Using LDA in SIESTA, the biaxial strain in the (0001) plane was adjusted from run to run to bring the density of Ni3Se2 (R32) to 7.70 g/cm³, within 0.01 g/cm³. The available settings are limited to -1.5, -1, -0.5 and 0 %.

Run 1 is at −1.5 % and gives 7.85 g/cm³. The current value is too high, and stretching a crystal usually lowers its density. The search therefore continued with −1 %, which produced 7.80 g/cm³. The last two runs, joined by a straight line, point to about 0.00 %. Taking the nearest available setting, 0 %, gives 7.70 g/cm³. This is within the tolerance of the target, so the search ends here.